# MgZnSeS (R3m) and share of Zn replaced by Cd: a step-by-step search for a wanted lattice parameter c

Our question is at what share of Zn replaced by Cd the lattice parameter c of MgZnSeS (R3m) reaches 7.010 Å, allowing a tolerance of 0.009 Å. To answer it, we run calculations with PBEsol in SIESTA. Only 0, 33.3, 66.7 and 100 % are available as settings for the runs, and any answer must be chosen from among them.

Our first calculation, at 100 %, yields 7.203 Å. Since the first run sat at the edge of the available settings and its value was too high, all remaining candidates lie on one side. Of these, 33.3 % comes next, and it gives 7.064 Å. A straight line through the last two runs reaches the target at about 7 %. The nearest setting available is 0 %, and it gives 7.015 Å. That result is close enough to the target, 7.010 Å, and the search ends after three runs.